For Zr2SiGeO8 (I-4), the strain along [001] under uniaxial stress is varied until the calculated volume per atom equals 10.176 Å³ within 0.010 Å³. All runs use rigid-ion Morse in LAMMPS 22 Jul 2025. Calculations are available only at the settings -3.6, -2.4, -1.2 and 0 %.

At 0 %, the first calculation yields 10.248 Å³. At this stage the value was too high. It is known that stretching a crystal usually gives it more volume. The search therefore turned to −2.4 %, and the result was 10.105 Å³. A straight line fitted to the previous two runs crosses the target at about −1.2 %. The next calculation uses the closest available setting, −1.2 %, and yields 10.175 Å³. The run at −1.2 % gives 10.175 Å³, which is close enough to 10.176 Å³. The search ends after three runs.